Among 8 crystals that contain indium, a crystal is sought whose effective electron mass is 0.096 mₑ, to within 0.010 mₑ. For this purpose the effective electron mass is calculated candidate by candidate with LDA using GPAW. The geometries had been obtained in advance by relaxation with PBEsol.

The minimum direct gap of each candidate is known from earlier calculations and is listed in the table below.

| candidate | structure | minimum direct gap (eV) |
|---|---|---|
| YInO3 | R3c | 2.71 |
| AlGaInAs3 | Cm | 0.40 |
| ScInN2 | R3m | 1.35 |
| YScInN3 | P3m1 | 1.96 |
| ScInN2 | P3m1 | 1.20 |
| VInC2 | R3m | 1.17 |
| InAlN2 | P-4m2 | 1.16 |
| YAl2InO6 | P-3m1 | 2.95 |

The selection makes use of the observation, from earlier results for crystals that contain indium, that a larger minimum direct gap is mostly accompanied by a larger effective electron mass.

As the first candidate, ScInN2 (R3m) is taken. Its effective electron mass comes out as 0.205 mₑ. To lower the result, a crystal with a smaller minimum direct gap is required, and InAlN2, with 1.16 eV, is selected. It gives 0.163 mₑ. A crystal with a smaller minimum direct gap is needed because the last value is too high. The choice falls on AlGaInAs3 (minimum direct gap 0.40 eV), which gives 0.031 mₑ. After three runs, the search was ended without a match. On the basis of the results obtained and the rule that guided the search, the wanted crystal would be expected to have a minimum direct gap between 0.40 eV and 1.16 eV, but none of the untried candidates falls in that interval. The closest result was obtained for AlGaInAs3, with 0.031 mₑ.